Among 9 crystals with the zinc-blende structure, we are looking for one with a longitudinal speed of sound of 10.678 km/s, within 0.200 km/s. We compute the longitudinal speed of sound for one crystal after another, using PBE in VASP 6.6.1. Earlier calculations give us the volume per atom of every candidate, as listed here:

| candidate | volume per atom (Å³) |
|---|---|
| GaAs | 23.77 |
| BAs | 13.97 |
| MgTe | 34.45 |
| TiAs | 23.95 |
| ScN | 14.66 |
| SiSn | 28.11 |
| GaP | 20.86 |
| HgS | 27.03 |
| AlN | 10.66 |

To choose the next candidate, we lean on earlier results for crystals with the zinc-blende structure, which show that those with a larger volume per atom mostly have a lower longitudinal speed of sound. Our first choice is ScN, and we get 7.753 km/s. With the value below the target, AlN is tried next for its smaller volume per atom of 10.66 Å³. The result is 10.542 km/s. This is the one, so we stop the search here.